### Adjusting biaxial strain in the plane normal to [001] to reach a target shortest interatomic distance for C (graphite)

At which biaxial strain in the plane normal to [001] does the shortest interatomic distance of C (graphite) equal 1.351 Å, within 0.007 Å? PBEsol calculations in the unnamed code are used to answer this. Runs are available at -4.86, 0, +0.67, +1.48, +3.41, +3.61, +4.12 and +4.9 % and at no intermediate or further settings.

Starting at 0 %, the calculated value is 1.419 Å. Because stretching a crystal usually moves its atoms apart, a value that is too high indicates which side to search. The next setting was -4.86 %, and the result was 1.350 Å. This is within the tolerance, so the search ends after two runs.